Here, r2SCAN calculations in the unnamed code locate the strain along [100] under uniaxial stress that gives Al2CoNi (P2_1) a volume per atom of 11.813 Å³ to within 0.010 Å³. Only the settings -3, -2, -1 and 0 % are available for this search.

Starting at 0 %, the calculation gives 11.895 Å³. So far the result is too high, and stretching a crystal usually gives it more volume. The next run therefore uses -1 % and yields 11.839 Å³. The value moved toward the target without reaching it. A run further on, at -2 %, gives 11.786 Å³. The search ends without a match. The results for -2 % and -1 %, two adjacent settings, enclose 11.813 Å³ but both miss the tolerance. Of the two, -1 % comes closest with 11.839 Å³. Interpolating linearly between them gives an estimate of about -1.5 %.